We sought to identify which of 12 crystals that contain chlorine has a density of 6.4 g/cm³, to within 0.1 g/cm³, by calculating the density of one candidate at a time with rVV10 in the unnamed code. The mean atomic mass of every candidate is known in advance and is given in the following table.

```
candidate      structure  mean atomic mass (u)
SnPbCl4           P4/nmm                    78
MnCl2               R-3m                    42
TeH5C9ClO            P-1                    17
MnCl3             P3_212                    40
ZnH10C10N2Cl4     P2_1/c                    14
CrAlCl2O2           Pmm2                    30
PdH12C12N2Cl4        P-1                    14
BiCl                C2/m                   122
ScCl3                R-3                    38
PbH9C3Cl          P2_1/m                    21
Li2ReCl6             R-3                    46
Ti2CCl2            P-3m1                    36
```

For crystals that contain chlorine, previous calculations indicate that those with a higher mean atomic mass mostly also have a higher density, and the next candidate was chosen on this basis. The search started with MnCl2, yielding 3.1 g/cm³. Since the value was too low, BiCl was calculated next, its mean atomic mass of 122 u being higher. The result was 6.4 g/cm³. As the value lies within the tolerance, this is the crystal sought, found after two runs.